# Matching a desired band gap within crystals of three elements

The aim is to find, among 10 crystals of three elements, a crystal whose band gap is 2.73 eV within 0.20 eV. Each candidate is calculated in turn with PBE+rVV10L in VASP.

The candidates and their known mean atomic masses are listed below.

| candidate | structure | mean atomic mass (u) |
|---|---|---|
| TiTeO | P3m1 | 63.8 |
| HfSiO4 | F-43m | 45.1 |
| HfVSe4 | P4/mmm | 90.9 |
| HfTiO4 | Pc | 48.4 |
| CaHF | half-Heusler | 20.0 |
| WTeSe | P3m1 | 130.1 |
| Ge4SnPb3 | P-43m | 128.9 |
| Si2CO6 | C2 | 18.2 |
| CoIr3Si4 | Pm | 93.5 |
| Sc3GaSi | Pm-3m | 46.5 |

The choice of candidates is guided by earlier results for crystals of three elements. In these, the band gap is mostly smaller when the mean atomic mass is higher.

The search starts with WTeSe, which gives 0.39 eV. Too low a result calls for a lower mean atomic mass. The candidate HfVSe4, at 90.9 u, gives 0.00 eV. The value for HfVSe4 went the wrong way. This shows that the mean atomic mass is not the only factor. Since the value is too low, HfSiO4 is taken next for its lower mean atomic mass of 45.1 u. The result is 4.60 eV. The last two results, joined by a straight line, point to a mean atomic mass of about 63.7 u. TiTeO is nearest among those left (63.8 u) and gives 0.00 eV. A linear estimate gives a mean atomic mass of about 52.7 u. Among the remaining candidates, HfTiO4 comes closest at 48.4 u. It gives 2.84 eV. The result agrees with the target of 2.73 eV within the tolerance. This crystal is the one looked for.